# Screening crystals of space group R3m for a target minimum optical phonon frequency

Using UPET 0.3.1 and PET-OMat-S, the minimum optical phonon frequency of 8 crystals of space group R3m is calculated candidate by candidate until one reaches 36.45 cm⁻¹ within 2.00 cm⁻¹. For each candidate, the bulk modulus from earlier calculations is listed here.

```
candidate    bulk modulus (GPa)
FeCo3Ni                  170.94
CrWMoC2                  274.81
VInC2                    132.91
Al4InSb2As3               54.36
Mg2Be2TeSe3               48.93
GaIn4Sb3As2               41.16
GaIn2AuSb4                41.34
Zn2Ga2C3                 122.75
```

Here we rely on earlier results for crystals of space group R3m, in which a higher bulk modulus mostly goes together with a higher minimum optical phonon frequency.

To start, we take GaIn4Sb3As2, which gives 25.13 cm⁻¹. Too low, then. Next is Al4InSb2As3, whose bulk modulus of 54.36 GPa is higher, and it yields 36.70 cm⁻¹. With this crystal the search ends after two runs.